### Which pressure gives Rb (bcc) the required product of resistivity and mean free path

AM05 calculations in VASP 6.6.1 locate the pressure that gives Rb (bcc) a product of resistivity and mean free path of 16.7 ×10⁻¹⁶ Ω m², within 0.3 ×10⁻¹⁶ Ω m². The setup permits calculations at 0, 1.5, 3, 4.5 and 6 GPa and at no other settings.

A first calculation at 3 GPa returns 18.3 ×10⁻¹⁶ Ω m².

Too high. Since one point does not fix the direction, a second run at 1.5 GPa follows and yields 21.0 ×10⁻¹⁶ Ω m².

The linear estimate from the last two runs puts the target near 3.9 GPa. We run the closest setting, 4.5 GPa, and get 17.4 ×10⁻¹⁶ Ω m².

The last step goes the right way but not far enough, so the next run moves on to 6 GPa. It gives 16.6 ×10⁻¹⁶ Ω m².

That meets the target of 16.7 ×10⁻¹⁶ Ω m² within the tolerance, and the search stops.

Interpolating the results gives about 5.81 GPa for exactly 16.7 ×10⁻¹⁶ Ω m².